## Finding the pressure that gives AlBN2 (Cm) a chosen band gap

Using rev-vdW-DF2 in VASP 6.6.1, we look for the pressure at which AlBN2 (Cm) reaches a band gap of 1.922 eV, allowing a deviation of 0.010 eV. The calculations can only be run at the following settings: 0, 4, 8 and 12 GPa.

A first calculation at 0 GPa yields 1.745 eV. Since the first run, made at the end of the range, gave a value that was too low, every setting that could raise it lies on the same side. We take 4 GPa next and find 1.826 eV. Drawing a straight line through the last two results, we expect the target near 8.7 GPa. We run the closest available setting, 8 GPa, and obtain 1.927 eV. This agrees with the target within the tolerance, which concludes the search.